We look for the biaxial strain in the (001) plane that brings the volume per atom of ZrHf3O8 (I-42m) to 11.347 Å³ (tolerance 0.030 Å³), calculating with PBEsol in the unnamed code. Settings available for runs: -2, -1, 0, +1 and +2 %. Intermediate values are not covered.

A first run at -1 % yields 10.821 Å³. The current result is too low, and stretching a crystal usually gives it more volume. The search therefore moves to 0 % and obtains 10.988 Å³. From a linear estimate the target lies at about +2.1 %. Running at the nearest setting, +2 %, yields 11.340 Å³. That is close enough to the target of 11.347 Å³, and no further runs are needed.